Candidate search for a specified minimum direct gap among films that contain aluminium

This search looked for a crystal among 9 films that contain aluminium whose minimum direct gap was 4.2 eV to within 0.1 eV. Each candidate was calculated separately with PBE in the unnamed plane-wave code.

For each candidate, mean nearest-neighbour distance was available from earlier calculations and is shown here.

<table>
<tr><th>candidate</th><th>crystal structure</th><th>film</th><th>mean nearest-neighbour distance (Å)</th></tr>
<tr><td>AlIn2SbP2(100)</td><td>Imm2</td><td>10.5 Å</td><td>2.5238</td></tr>
<tr><td>AlN(11-20)</td><td>wurtzite</td><td>4.7 Å</td><td>1.8325</td></tr>
<tr><td>Al2GaAs2P(010)</td><td>Cm</td><td>6.0 Å</td><td>2.4019</td></tr>
<tr><td>Al3In3Sb2AsP3(10-10)</td><td>P31m</td><td>6.3 Å</td><td>2.4976</td></tr>
<tr><td>AlInO3(11-20)</td><td>R3c</td><td>10.4 Å</td><td>1.9222</td></tr>
<tr><td>Al2O3(100)</td><td>C2/m</td><td>5.8 Å</td><td>1.7990</td></tr>
<tr><td>Al3GaInAs5(11-20)</td><td>R3m</td><td>4.1 Å</td><td>2.4417</td></tr>
<tr><td>AlGa4InN6(010)</td><td>Cm</td><td>4.9 Å</td><td>1.8935</td></tr>
<tr><td>AlP(110)</td><td>–</td><td>8 Å, P at the surface</td><td>2.3464</td></tr>
</table>

Earlier results for films that contain aluminium showed that those with a larger mean nearest-neighbour distance mostly had a smaller minimum direct gap. This guided the choice of candidates.

For the first candidate, AlIn2SbP2(100), the calculated minimum direct gap was 0.9 eV. Being too low, the value called for a crystal with a smaller mean nearest-neighbour distance. Al2O3(100), at 1.7990 Å, was chosen and gave 4.2 eV. With a result within the tolerance around the target of 4.2 eV, this crystal was taken as the match after two runs.